# Screening crystals of space group Pm-3m for a given longitudinal speed of sound

Among 12 crystals of space group Pm-3m, one with a longitudinal speed of sound of 3.8 km/s, within 0.2 km/s, is sought. Calculations use MACE-MPA-0 in MACE 0.3.16, for one candidate at a time.

We already know the mean atomic mass of every candidate. The values are listed here.

| candidate | mean atomic mass (u) |
|---|---|
| Ca3PN | 33 |
| La4As3N | 99 |
| ZnNi3C | 51 |
| Ti4C3N | 30 |
| Zr4C3N | 52 |
| Cd4S3O | 70 |
| Yb3SnO | 131 |
| Ti3NbC4 | 36 |
| Sb | 122 |
| AlFe3C | 41 |
| Hf4C3N | 96 |
| Nb15Al | 89 |

Among crystals of space group Pm-3m, earlier results link a higher mean atomic mass to a lower longitudinal speed of sound in most cases. This guides the search.

1. For Hf4C3N, the first candidate, the longitudinal speed of sound is 6.8 km/s.
2. The value exceeds the target. A higher mean atomic mass is called for. Yb3SnO has 131 u and gives 3.8 km/s.

This is the crystal that was sought.